Finding the pressure that gives LiCoSeO (R3m) a chosen minimum direct gap

For LiCoSeO (R3m), the task is to find the pressure at which the minimum direct gap equals 1.275 eV to within 0.003 eV. The runs below are r2SCAN calculations done in VASP 6.6.1. The structures used here come from an earlier relaxation with PBEsol, not with the method of the present calculations. Keep in mind that the settings are fixed in advance. Only 0, 1.5, 3, 4.5 and 6 GPa can be used.

At 0 GPa, the first run gives a value of 1.337 eV. The first run used a setting at one end of the range, and its value came out too high. Only settings on one side remain, so the next run uses 3 GPa. It gives 1.286 eV. That step was in the right direction, but short of the target. A run further on, at 4.5 GPa, gives 1.269 eV. Here the search stops without success. The results for the neighbouring settings 3 GPa and 4.5 GPa fall on opposite sides of 1.275 eV, and both miss the tolerance. The closer one is 4.5 GPa, at 1.269 eV. A straight-line estimate between them gives about 4.0 GPa.